### The lattice parameter a of Mg2SiO4 (spinel) as a function of the pressure

For Mg2SiO4 (spinel), we look for the pressure that brings the lattice parameter a to 8.067 Å, allowing a tolerance of 0.006 Å. Each run is a rigid-ion Morse calculation in LAMMPS. Keep in mind that runs are possible at 0, 2.5, 5 and 7.5 GPa and at no other settings.

At 0 GPa, the first calculation yields 8.153 Å. The result is too high. Physics helps with the next choice here: pressure usually shortens the lattice parameters. Following this, we move to 2.5 GPa, which gives 8.117 Å. Fitting a straight line to the last two points, we expect the target at roughly 6.0 GPa. The closest available choice, 5 GPa, yields 8.084 Å. Since the last step went the right way without going far enough, we take 7.5 GPa, further along. It yields 8.052 Å. The search ends without a matching setting. The settings 5 GPa and 7.5 GPa are neighbours, and the target of 8.067 Å lies between their results, but neither result falls within the tolerance. The closer of the two is 7.5 GPa, with 8.052 Å. A straight line between the two results would reach the target at about 6.3 GPa.